**Picking out one of the crystals of four elements by its effective electron mass**

Here we search 12 crystals of four elements for one whose effective electron mass comes to 1.63 mₑ within 0.03 mₑ. Calculations with PBE in the unnamed code are run for one candidate at a time.

The table below lists the minimum direct gap for each candidate, taken from earlier calculations.

```
candidate            minimum direct gap (eV)
Zn6Al3GaO12 (Cm)                         1.5
Mg3Cd3Se5S (P3m1)                        1.1
Li2CdSiSe4 (I-4)                         2.4
Ba3BAsO3 (P6_3/mmc)                      1.8
Mg4Cu4AsP3 (P-43m)                       0.5
La2Y2Sc2O9 (P3m1)                        3.0
Sr2ZrPbO6 (P4mm)                         1.1
Ba2SbPO6 (Fm-3m)                         2.6
ZnPbSeS (R3m)                            1.5
YSc5In2N8 (R3m)                          1.3
K4ZnBiAs (R3m)                           0.5
KYHf2O6 (Fm-3m)                          2.6
```

Among crystals of four elements, earlier results show that the effective electron mass is mostly larger when the minimum direct gap is larger. This guided which candidate we tried. The calculation for ZnPbSeS, the first candidate, gives 0.29 mₑ. That lies below the target, so we move to La2Y2Sc2O9, which has a larger minimum direct gap of 3.0 eV. The calculation gives 1.62 mₑ. This crystal is therefore the one we set out to find, with 1.63 mₑ as the target, and no further candidates needed checking.